Search across 11 crystals of three elements. Target formation energy: −2.50 eV/atom ± 0.10 eV/atom. Each candidate is run with PBE+U in VASP 6.6.1.

Earlier calculations supply volume per atom for all candidates, listed below.

| candidate | volume per atom (Å³) |
|---|---|
| FeAg4O3 (Cc) | 15.2 |
| Co2TeO6 (P4_2/mnm) | 10.7 |
| Cs6Fe2O5 (C2/m) | 27.1 |
| CrSO4 (Pnma) | 13.0 |
| K2EuSb5 (Cmc2_1) | 36.4 |
| V2OF5 (P3_2) | 13.8 |
| NaFeO2 (P4_12_12) | 14.5 |
| CoHg4O5 (C2/m) | 15.8 |
| Li5V2F13 (C2/m) | 10.6 |
| Li4V5O12 (P-3) | 10.1 |
| Mn2OF5 (Pc) | 12.7 |

Earlier results for crystals of three elements show that a larger volume per atom mostly comes with a higher formation energy. This guides the choice of candidate.

1. Starting with NaFeO2, the formation energy comes out as −1.82 eV/atom.
2. This is too high, so a crystal with a smaller volume per atom comes next: Li4V5O12, whose volume per atom is 10.1 Å³. It gives −2.44 eV/atom.

Target met. This crystal ends the search after two runs.